Among 8 elemental crystals, we search for one with a bulk modulus of 276.34 GPa within 10.00 GPa, calculating each candidate separately with r2SCAN+D3(BJ) in the unnamed plane-wave code.

From earlier calculations we already have the volume per atom for every candidate:

| candidate | volume per atom (Å³) |
|---|---|
| Pt (fcc) | 15.07 |
| Te (P3_121) | 34.38 |
| Au (fcc) | 17.22 |
| Se (P3_121) | 27.12 |
| Mo (bcc) | 15.43 |
| Nb (bcc) | 17.67 |
| Te (Pm-3m) | 31.77 |
| Ta (bcc) | 17.84 |

Among elemental crystals, earlier results show that the bulk modulus is mostly lower where the volume per atom is larger. This rule guides the search. We begin with Au and obtain 166.60 GPa. To bring the value up, the next candidate has a smaller volume per atom: Pt (15.07 Å³). It returns 286.71 GPa. A straight line through the last two results puts the target at a volume per atom of about 15.26 Å³. Of the remaining candidates, Mo (15.43 Å³) comes nearest and gives 281.44 GPa. Here we have found the crystal in question, and no further run is needed.